Finding the pressure that gives O (P4_2/mnm) a chosen refractive index at 589 nm

In this example, the question is at which pressure the refractive index at 589 nm of O (P4_2/mnm) reaches 1.471, within 0.008. To answer it, we run calculations with HSE06+D3 in VASP 6.6.1. Before you choose, check which settings are available. The calculations exist only for 0, 2, 4, 6 and 8 GPa.

Our first try is at 0 GPa, and it gives 1.308. Because we started at an extreme setting and the result was too low, there is only one direction left to go. Next comes 2 GPa, which gives 1.385. Using a straight line through the two latest results, the estimate is about 4.2 GPa. The closest setting we can use is 4 GPa, and it yields 1.425.

From the last two runs, a linear estimate puts the target at roughly 6.3 GPa. We take 6 GPa, the nearest available setting, and obtain 1.454. Next, we draw a straight line through the last two points. It meets the target near 7.2 GPa, so we run at 8 GPa, the closest setting, and get 1.476. This result is close enough to the target of 1.471, and the search stops here after five runs.

All of the runs discussed so far are collected in the following table, from first to last.

```
pressure (GPa)  refractive index at 589 nm
0                                    1.308
2                                    1.385
4                                    1.425
6                                    1.454
8                                    1.476
```